### Selecting from films with (110) faces a crystal of given ionisation energy

We seek, among 10 films with (110) faces, a crystal with an ionisation energy of 5.86 eV to within 0.07 eV. Each candidate is calculated in turn with HSE06@PBE, using GPAW 26.7.0. It should be said that the structures were not relaxed in these calculations but had been relaxed beforehand with PBEsol.

For each of the candidates, the band gap has been determined in previous calculations. The values are as follows.

```
candidate,crystal structure,film,band gap (eV)
Mg2BeSi3N6(110),–,"10 Å, Be at the surface",4.2
TlI(110),–,"15 Å, Tl at the surface",2.0
GaN(110),–,"10 Å, Ga at the surface",2.8
CdGeP2(110),I-42d,6.1 Å,1.2
In2AsP(110),I-42d,4.2 Å,2.2
Ca3BN3(110),P4/mmm,10.0 Å,1.7
LiInSe2(110),I-42d,4.2 Å,3.1
Zr3Hf2O10(110),–,"7 Å, Hf at the surface",5.2
ZrO2(110),I4_1/amd,5.7 Å,5.8
Cd2TeSe(110),–,"9 Å, Se at the surface",1.8
```

For films with (110) faces, earlier results suggest a simple guide: a larger band gap usually comes with a higher ionisation energy. The choice of candidates follows this rule. Taking GaN(110) as the first candidate, we obtain an ionisation energy of 6.62 eV. Being too high, this points towards a smaller band gap. The candidate Cd2TeSe(110), with a band gap of 1.8 eV, gives 5.90 eV. This is the crystal that was sought, and the search ends here.